Question: which strain along [100] under uniaxial stress gives TiO2 (I4_1/amd) a maximum zone-centre phonon frequency without LO shift of 616.9 cm⁻¹, to within 0.5 cm⁻¹? Runs with the unnamed plane-wave code at the PBEsol level settle it. The possible settings are -0.75, 0, +0.75 and +1.5 %, and no others.

First result: 615.7 cm⁻¹, at +1.5 %.
With the first run at an extreme setting and its value too low, the search can only continue to one side. 0 % gives 618.4 cm⁻¹.
A linear estimate from the last two runs puts the target at about +0.83 %, so we run the closest setting, +0.75 %, and get 617.0 cm⁻¹.
That is within tolerance, so no further run is needed. The search took three runs.